This page records a search for the biaxial strain in the (001) plane that brings the maximum zone-centre phonon frequency without LO shift of Si (diamond) to 506 cm⁻¹ (tolerance 2 cm⁻¹), using PBE as implemented in GPAW 26.7.0. Calculations are available only at -2, -1, 0, +1 and +2 %.

The search begins at 0 %, where the result is 503 cm⁻¹. As the value falls short of the target and the direction is not yet known, the next run is placed at -1 %. It gives 511 cm⁻¹. Neither -1 % nor 0 %, the two neighbouring settings whose results enclose 506 cm⁻¹, comes within the tolerance. The nearer result belongs to 0 % and amounts to 503 cm⁻¹. A linear estimate between the two points gives about -0.4 % for the target.